## Selecting from crystals that contain nitrogen by minimum direct gap

We look among 15 crystals that contain nitrogen for one with a minimum direct gap of 2.0 eV, within 0.1 eV. The minimum direct gap is calculated for one candidate at a time, with revPBE in FLEUR MaX-R8.1. The crystal structures were relaxed with PBE beforehand.

We already know the mean atomic mass of all candidates. The table shows it.

```json
[
  {"candidate": "AlB3N4", "structure": "R3m", "mean atomic mass (u)": 14},
  {"candidate": "ScAl2InN4", "structure": "P2/m", "mean atomic mass (u)": 34},
  {"candidate": "Si3N4", "structure": "P6_3/m", "mean atomic mass (u)": 20},
  {"candidate": "GaAlN2", "structure": "R3m", "mean atomic mass (u)": 31},
  {"candidate": "Sc5InN6", "structure": "C2/m", "mean atomic mass (u)": 35},
  {"candidate": "Sc2GaN3", "structure": "Immm", "mean atomic mass (u)": 34},
  {"candidate": "MgSnN2", "structure": "P-4m2", "mean atomic mass (u)": 43},
  {"candidate": "YGa2N3", "structure": "Cmcm", "mean atomic mass (u)": 45},
  {"candidate": "AlGaBN3", "structure": "P3m1", "mean atomic mass (u)": 25},
  {"candidate": "Sc2InN3", "structure": "I4/mmm", "mean atomic mass (u)": 41},
  {"candidate": "ScGaN2", "structure": "Pmmn", "mean atomic mass (u)": 36},
  {"candidate": "Al2InN3", "structure": "Cm", "mean atomic mass (u)": 35},
  {"candidate": "Sc2AlN3", "structure": "Immm", "mean atomic mass (u)": 26},
  {"candidate": "ScInN2", "structure": "R-3m", "mean atomic mass (u)": 47},
  {"candidate": "Sc3AlN4", "structure": "R-3m", "mean atomic mass (u)": 27}
]
```

This trend holds for crystals that contain nitrogen in earlier results: a higher mean atomic mass mostly means a smaller minimum direct gap. It guides the next choice.

1. We start with Sc2InN3. It gives 0.6 eV.
2. Below the target, the search moves to a lower mean atomic mass and takes GaAlN2 (31 u). This gives 2.6 eV.
3. Since the value is too high, we try ScGaN2. Its mean atomic mass of 36 u is higher. The result is 1.6 eV.
4. Since the value is too low, we try ScAl2InN4. Its mean atomic mass of 34 u is lower. The result is 2.0 eV.

The tolerance is met. The search is complete after four runs.